The question was at which biaxial strain in the (001) plane the effective electron mass of TaAlO4 (C2/m) would reach 1.07 mₑ, within 0.01 mₑ. Calculations with PBEsol in VASP were used to answer it. Only the settings -3, -2, -1 and 0 % were open to calculation.

The first run, at 0 %, gave 1.20 mₑ. The first run used the extreme setting at one end of the available range, and its value was already too high. Only settings on one side of it could therefore bring the value down, and the next run used -1 %, which gave 1.16 mₑ. A linear estimate from the last two runs placed the target near -3.2 %. The run was made at the nearest available setting, -3 %, and gave 1.07 mₑ. This lay within the tolerance of the target, and the search ended there after three runs.

The runs described above are listed in the table below in the order in which they were carried out.

| strain (%) | electron mass (mₑ) |
|---|---|
| 0 | 1.20 |
| -1 | 1.16 |
| -3 | 1.07 |